This entry searches 11 crystals that contain tungsten for a formation energy of -1.965 eV/atom, within 0.030 eV/atom. Each candidate is calculated in turn with PBE in SIESTA. The table below gives the known mean atomic mass of every candidate.

\begin{tabular}{lr}
\hline
candidate & mean atomic mass (u) \\
\hline
TiTa2W (C2/m) & 148.40 \\
AlW4C3 (P6\_3/mmc) & 99.80 \\
Ti2CrWC4 (R-3m) & 47.45 \\
ZrFe2WO8 (Amm2) & 42.90 \\
Ta2WCN2 (Amm2) & 97.63 \\
TiNbAl5W (P4/mmm) & 57.44 \\
TiV2WS8 (C2/m) & 49.17 \\
TaW (Cmmm) & 182.39 \\
WMoSi4 (Cmme) & 65.36 \\
TaW2C3 (P-6m2) & 97.44 \\
WSeO6 (P4/mmm) & 44.85 \\
\hline
\end{tabular}

Within crystals that contain tungsten, the formation energy is mostly higher where the mean atomic mass is higher. Earlier results show this trend. It guides which candidate comes next.

The first run is for Ti2CrWC4. Its formation energy is -0.465 eV/atom. The result is above the target. The next candidate should have a lower mean atomic mass. ZrFe2WO8, at 42.90 u, gives -1.960 eV/atom. That is close enough to -1.965 eV/atom. This crystal is the one looked for.